Using tblite 0.8.0 and GFN1-xTB, we look for the pressure at which the calculated volume per atom of Ti2CN (P4/mmm) equals 9.25 Å³, allowing a deviation of 0.01 Å³. You are limited to the settings 0, 2, 4, 6 and 8 GPa, and no runs can be made at values in between.

The first calculation, at 2 GPa, yields 9.45 Å³.

Since the value is too high and pressure lowers the volume per atom, there is no need to test settings on the other side. The next run, at 6 GPa, produces 9.31 Å³.

Fitting a straight line through the last two runs, we expect the target at about 7.7 GPa, so the next run is at 8 GPa, the nearest possible setting. It gives 9.25 Å³.

This result is within the tolerance, which completes the search.